Our aim was to locate the biaxial strain in the (001) plane at which Nb4CN2 (I4/mmm) has a density of 7.95 g/cm³, allowing a deviation of 0.02 g/cm³, and we did this through a series of r2SCAN calculations in VASP 6.6.1. Only the settings -1.5, -0.75, 0, +0.75 and +1.5 % were available for runs, and no values between them have been computed.

The search opened with a run at 0 %, which gave 8.04 g/cm³. Since stretching a crystal usually lowers its density, and the value found so far was too high, the search shifted to +1.5 %, where the result was 7.86 g/cm³. The last two runs, joined by a straight line, point to about +0.75 %. At +0.75 %, the nearest setting we could use, the calculation gave 7.95 g/cm³. The run at +0.75 % gave 7.95 g/cm³, which satisfies the target of 7.95 g/cm³. In total the search took three runs.